# Choosing the biaxial strain in the (0001) plane that gives HfCd2 (P6_3/mmc) a wanted mean nearest-neighbour distance

The question is at which biaxial strain in the (0001) plane the mean nearest-neighbour distance of HfCd2 (P6_3/mmc) reaches 2.9139 Å, within 0.0010 Å. Calculations with PET-MAD-S 1.6 in UPET answer it. We can run calculations at the following settings only: -2, -1, 0, +1 and +2 %.

We begin with a run at -2 %. This gives 2.8863 Å. At this point the value is too low. The relevant fact is that stretching a crystal usually moves its atoms apart. This points to 0 % as the next setting. The run gives 2.9114 Å. The direction was right, but the step was too short. We go further, to +2 %. This gives 2.9254 Å. One result is above the target and one below, at 0 % and +2 %. The next run uses +1 %, a setting between them. The result is 2.9183 Å. No available setting meets the target. The results for 0 % and +1 % lie on either side of 2.9139 Å. Both miss the tolerance. The closest is 0 %, which gives 2.9114 Å. Straight-line interpolation puts the target at about +0.4 %.